This protocol describes a search for the pressure at which the volume per atom of NbReTe2S2 (P-6m2) equals 19.955 Å³ within 0.070 Å³. All runs use PBE+D3(BJ) in VASP. In this protocol, the allowed settings are fixed to 0, 1, 2, 3 and 4 GPa. Intermediate settings cannot be run.

Run 1 is made at 1 GPa. Result: 20.626 Å³. Known from physics: pressure lowers the volume per atom. With the current value too high, the search moves to 2 GPa and obtains 20.261 Å³. The last two runs, joined by a straight line, point to roughly 2.8 GPa. At 3 GPa, the nearest setting available, the result is 19.946 Å³. With this, the target of 19.955 Å³ is met within the tolerance, and the search stops.

The table that follows records each run in turn, in the order of execution.

| pressure (GPa) | volume per atom (Å³) |
|---|---|
| 1 | 20.626 |
| 2 | 20.261 |
| 3 | 19.946 |